This example shows how to search for the biaxial strain in the (0001) plane that brings the minimum direct gap of GaBP2 (R3m) to 1.36 eV, within 0.01 eV. Each run is an r2SCAN+D3(BJ) calculation in GPAW 26.7.0. Before these calculations, the crystal structures were relaxed with a different method, PBE. Only the following settings are available for the runs: -1.6, -0.8, 0, +0.8 and +1.6 %.

At 0 %, the first run comes out at 1.44 eV.

Too high, then. One run alone does not show the direction, so we also run at +1.6 %, which gives 1.29 eV.

Fitting a straight line to the last two runs puts the target at about +0.85 %. Running at the nearest available setting, +0.8 %, we obtain 1.36 eV.

That falls within the tolerance, and the search is complete.